Screening crystals that contain gallium for a target band gap

The aim is to find, among 11 crystals that contain gallium, a crystal whose band gap is 0.663 eV to within 0.050 eV. Candidates are calculated one after another using SCAN+rVV10 in VASP. Prior to these calculations, all structures were relaxed using r2SCAN.

Each candidate is listed below together with its known mean atomic mass.

| candidate | structure | mean atomic mass (u) |
|---|---|---|
| Zn3Ga3Sb2AsS3 | Cm | 68.3 |
| AlGa4As2P3 | R3m | 54.9 |
| GaCd2AgO4 | Ama2 | 58.3 |
| Ga5InSb6 | P3m1 | 99.5 |
| GaCd2AuO4 | Aem2 | 69.4 |
| Ga2SbAs | Cm | 84.0 |
| ZnGa2In2CdO8 | Pm | 48.2 |
| Ga5InN6 | P3m1 | 45.6 |
| GaAs | wurtzite | 72.3 |
| ScGa3C3 | P6_3/mmc | 41.5 |
| GaCuSeS | P-4 | 61.1 |

Previous calculations on crystals that contain gallium show that a smaller band gap is mostly found together with a higher mean atomic mass. The next candidate is chosen with this in mind. The first candidate is AlGa4As2P3, with a band gap of 1.429 eV. The value lies above the target. Moving to a higher mean atomic mass, the next choice is GaAs (mean atomic mass: 72.3 u), with the result 0.655 eV. With this result inside the tolerance, the crystal is identified and the search stops.